For 15 crystals that contain lead, the question is which one has a Debye temperature of 257.4 K, give or take 10.0 K. The Debye temperature of each candidate is calculated in turn with PET-OMat-S in UPET. For each candidate, the volume per atom is already known from earlier calculations:

```
candidate          structure  volume per atom (Å³)
SiSn2Pb                  R3m                33.954
SnPbSe2                 R-3m                28.897
BaMg2PbSb               Pmm2                30.943
Pd4Ge2SnPb                Pm                18.744
MoPbO3      cubic perovskite                13.669
Hf2SiPbO8               Imm2                11.930
YPbBi2                P4/mmm                30.357
MgPb2Te2Se             P-3m1                30.628
IrPb               NiAs type                21.689
Sn2PbTe2Se              P3m1                32.158
Si2PbN4                I-42d                12.071
SnPb4Se5              I4/mmm                29.607
Si5Pb                    P-1                23.216
MgSnPbS3                P3m1                23.239
Pb8Te4SeS3              R-3m                31.456
```

Within crystals that contain lead, earlier results point to a lower Debye temperature for those with a larger volume per atom, in most cases. This serves as a guide in the search.

1. First in line is Sn2PbTe2Se, with a Debye temperature of 149.0 K.
2. That is too low, so a crystal with a smaller volume per atom comes next: MgSnPbS3, with 23.239 Å³. It gives 270.1 K.
3. Since the value is above the target, a candidate with a larger volume per atom is chosen: SnPbSe2, at 28.897 Å³. Its result is 196.8 K.

The search closes here with no crystal found, after three runs. Expected range for volume per atom, from the results and the search rule: 23.239 Å³ to 28.897 Å³. No candidate that is still untried lies within it. Closest result: 270.1 K, for MgSnPbS3.